### Search among crystals of space group Pmma for a target mean nearest-neighbour distance

Among 14 crystals of space group Pmma, one with a mean nearest-neighbour distance of 1.865 Å is sought. The tolerance is 0.030 Å. Candidates are calculated one after another with PBEsol in Quantum ESPRESSO.

Each candidate appears below with its known mean atomic mass.

| candidate | mean atomic mass (u) |
|---|---|
| InAu3S2 | 128.31 |
| TiTaRu2 | 107.74 |
| TaNbN2 | 75.47 |
| SiC | 20.05 |
| LaYAl2O6 | 37.78 |
| RhW | 143.38 |
| InAu3Se2 | 143.95 |
| InAu3O2 | 122.95 |
| NbCd | 102.66 |
| NbAg | 100.39 |
| HfTiO4 | 48.39 |
| NbIr | 142.56 |
| Fe2CoNi | 57.33 |
| ScAl2GaO6 | 26.46 |

For crystals of space group Pmma, earlier results link mean atomic mass and mean nearest-neighbour distance. A higher value of one mostly comes with a higher value of the other. The choice of candidates follows this. A first calculation for HfTiO4 yields a mean nearest-neighbour distance of 1.978 Å. The value is above the target. The next candidate should have a lower mean atomic mass. LaYAl2O6 has 37.78 u, and it gives 1.980 Å. The result for LaYAl2O6 moved away from the target, against the rule of thumb. So the mean atomic mass is not all that counts. The search goes on. With the value above the target, the search moved to SiC, a crystal with a lower mean atomic mass (20.05 u), which gives 1.855 Å. The result matches the target of 1.865 Å within the tolerance. The search ends with this crystal.